The task is to find the thickness of a film with (0001) faces at which Te (P3_221) has a work function of 4.46 eV, within 0.01 eV. For this, calculations are made with PBEsol in GPAW. Runs are restricted to a fixed set of settings, namely 4, 9.9, 15.9 and 21.8 Å.

To begin with, a calculation is made at 21.8 Å. It gives 4.56 eV. The first run was made at an end of the range, and the value obtained was too high. Only the settings on one side therefore remain, so 9.9 Å is tried next. It gives 4.43 eV. The target lies between the results at 9.9 Å and 21.8 Å, so the next run is made at 15.9 Å, between the two. It gives 4.46 eV. The target is therefore met within the tolerance, and the search ends here after three runs.